I am looking for a crystal among 9 crystals of space group R32 whose band gap is 2.654 eV, within 0.100 eV. Each candidate is calculated in turn with LDA in FLEUR MaX-R8.1. Structural relaxation was done beforehand with PBE. Each candidate's mean atomic mass is already available and appears in the table below.

| candidate | mean atomic mass (u) |
|---|---|
| ScInO3 | 41.55 |
| ScGaO3 | 32.54 |
| Au5Bi | 198.97 |
| BaHfAl2O6 | 46.58 |
| MgGeO3 | 28.99 |
| PbTiO3 | 60.61 |
| ZnSnO3 | 46.42 |
| BaAl2PbO6 | 49.45 |
| AlGaO3 | 28.94 |

Among crystals of space group R32, the mean atomic mass and the band gap have mostly moved in opposite directions in earlier results: where the mean atomic mass is higher, the band gap is usually smaller. The search uses this as a guide.

Starting with PbTiO3, the band gap is 0.535 eV. Too low, so I pick AlGaO3, whose mean atomic mass is lower at 28.94 u. Its result is 3.666 eV. The last two results, on a straight line, call for a mean atomic mass near 39.18 u. ScInO3 comes closest with 41.55 u and gives 2.640 eV. With this, the crystal that meets the target of 2.654 eV is found, and the search ends.